### Finding the biaxial strain in the (0001) plane that gives BP (wurtzite) the wanted volume per atom

Here we search for the biaxial strain in the (0001) plane that gives BP (wurtzite) a volume per atom of 11.33 Å³, within 0.04 Å³. Each run is a calculation with PET-OMat-S+D3(BJ) in UPET 0.3.1. For this question, the runs are limited to -2, -1, 0, +1 and +2 %. Other settings cannot be computed here.

Our first run is at 0 %. It gives 11.45 Å³.

So far the value is too high. Here some physics helps: stretching a crystal usually gives it more volume. Following that, we try -1 % and get 11.23 Å³. Neither -1 % nor 0 % gets within the tolerance, even though the target of 11.33 Å³ lies between their results and no setting lies between them. We take -1 % as the closest, with 11.23 Å³. For a rough idea, a straight line between the two results meets the target at about -0.5 %.